The task is to find which of 13 crystals that contain tin has a bulk modulus of 64.19 GPa, within 3.00 GPa. The bulk modulus is computed with vdW-DF-cx in SIESTA 5.4.2, one candidate at a time. The table below lists the mean nearest-neighbour distance of each candidate, taken from earlier calculations.

```json
[
  {"candidate": "Sn2SeS", "structure": "R-3m", "mean nearest-neighbour distance (Å)": 2.95},
  {"candidate": "SnC", "structure": "zinc blende", "mean nearest-neighbour distance (Å)": 2.21},
  {"candidate": "CsSnCl3", "structure": "cubic perovskite", "mean nearest-neighbour distance (Å)": 3.02},
  {"candidate": "ZnAg2SnS4", "structure": "I-42m", "mean nearest-neighbour distance (Å)": 2.42},
  {"candidate": "SnSe2", "structure": "R-3m", "mean nearest-neighbour distance (Å)": 2.76},
  {"candidate": "TiSnF8", "structure": "Cmmm", "mean nearest-neighbour distance (Å)": 1.89},
  {"candidate": "LiMgAuSn", "structure": "F-43m", "mean nearest-neighbour distance (Å)": 2.89},
  {"candidate": "SnS2", "structure": "R-3m", "mean nearest-neighbour distance (Å)": 2.61},
  {"candidate": "Li2SnPb", "structure": "P4/mmm", "mean nearest-neighbour distance (Å)": 3.03},
  {"candidate": "GeSnPb2", "structure": "P-4m2", "mean nearest-neighbour distance (Å)": 2.83},
  {"candidate": "SnSeS", "structure": "P3m1", "mean nearest-neighbour distance (Å)": 2.68},
  {"candidate": "Sn3N4", "structure": "Fd-3m", "mean nearest-neighbour distance (Å)": 2.16},
  {"candidate": "Mg2Sn", "structure": "antifluorite", "mean nearest-neighbour distance (Å)": 2.95}
]
```

Among crystals that contain tin, a larger mean nearest-neighbour distance has mostly gone with a lower bulk modulus in earlier results, and this guides which candidate to try next. The calculation for SnSeS, our first candidate, returns 35.14 GPa. That is below the target, so the next candidate should have a smaller mean nearest-neighbour distance: SnC, whose mean nearest-neighbour distance is 2.21 Å. It gives 115.05 GPa. A straight line through the last two results suggests a mean nearest-neighbour distance near 2.51 Å. ZnAg2SnS4, at 2.42 Å, is the nearest remaining candidate and yields 62.82 GPa. That result is within the tolerance, so this crystal is the one sought.